The task is to find which of 10 films that contain aluminium has a band gap of 1.146 eV, within 0.070 eV. The band gap is calculated for one candidate at a time with PBE in VASP 6.6.1.

Values of mean nearest-neighbour distance for the candidates, as obtained in earlier calculations, are collected below.

<table>
<tr><th>candidate</th><th>crystal structure</th><th>film</th><th>mean nearest-neighbour distance (Å)</th></tr>
<tr><td>Al4As3F3(010)</td><td>Cm</td><td>7.9 Å</td><td>2.058</td></tr>
<tr><td>ScAlN2(110)</td><td>P4/mmm</td><td>6.4 Å</td><td>2.077</td></tr>
<tr><td>TiAl2(001)</td><td>I4_1/amd</td><td>12.2 Å</td><td>2.734</td></tr>
<tr><td>GaAlN2(100)</td><td>Pmn2_1</td><td>7.9 Å</td><td>1.868</td></tr>
<tr><td>Sc2AlN3(001)</td><td>Immm</td><td>4.6 Å</td><td>2.096</td></tr>
<tr><td>AlIn2P3(10-10)</td><td>P-3m1</td><td>13.2 Å</td><td>2.543</td></tr>
<tr><td>ScAlGaN3(001)</td><td>–</td><td>13 Å, Ga at the surface</td><td>2.027</td></tr>
<tr><td>GaAlSb2(11-20)</td><td>P3m1</td><td>11.0 Å</td><td>2.673</td></tr>
<tr><td>Al2NiCu2Ag(110)</td><td>P4mm</td><td>6.4 Å</td><td>2.519</td></tr>
<tr><td>Al5B5As2N8(11-20)</td><td>–</td><td>7 Å, As at the surface</td><td>1.665</td></tr>
</table>

Among films that contain aluminium, a larger mean nearest-neighbour distance has in earlier results mostly gone with a smaller band gap, and the choice is made accordingly.

The first calculation, for Al4As3F3(010), gives 1.871 eV. This is above the target, so a crystal with a larger mean nearest-neighbour distance is taken next: Al2NiCu2Ag(110), with a mean nearest-neighbour distance of 2.519 Å. It gives 0.000 eV. As the result lies below the target, ScAlN2(110) is chosen next for its smaller mean nearest-neighbour distance of 2.077 Å. It yields 1.163 eV. This meets the target within the tolerance, and the crystal sought is thus identified.